The question is which of 10 crystals of space group P6_3/mmc has a volume per atom of 19.1 Å³, within 0.6 Å³. I calculate the volume per atom for one candidate at a time with PBE in VASP 6.6.1. The mean atomic mass is already known for each candidate:

\begin{tabular}{lr}
\hline
candidate & mean atomic mass (u) \\
\hline
TaInS2 & 89.97 \\
Ho10Ga3Co & 136.96 \\
Sc3Al & 40.46 \\
LaCoSb & 106.53 \\
GaCuO2 & 41.32 \\
ErCrSi3 & 60.70 \\
Zn3Cu & 64.92 \\
Sm4Cr5Fe3 & 85.75 \\
Dy6Y4Zn3Fe & 113.04 \\
GaInO3 & 46.51 \\
\hline
\end{tabular}

Among crystals of space group P6_3/mmc, a higher mean atomic mass has mostly gone with a larger volume per atom in earlier results. I let this guide my choice.

I begin with ErCrSi3 and obtain a volume per atom of 16.3 Å³. Since the result falls short of the target, I choose Sm4Cr5Fe3, with a higher mean atomic mass of 85.75 u. It yields 17.6 Å³. From a straight line through the previous two points, I expect the target at a mean atomic mass of roughly 114.65 u. I calculate Dy6Y4Zn3Fe (113.04 u), the nearest one left, and obtain 26.1 Å³. The linear estimate points to a mean atomic mass of about 90.57 u. I take TaInS2, whose mean atomic mass of 89.97 u is nearest among the remaining ones, and get 21.6 Å³. I stopped the search after four runs. The results and the search rule point to a mean atomic mass between 85.75 u and 89.97 u for a crystal with a value near 19.1 Å³, yet no candidate I have not yet computed lies in this interval. Of the crystals computed, Sm4Cr5Fe3 came closest, with 17.6 Å³.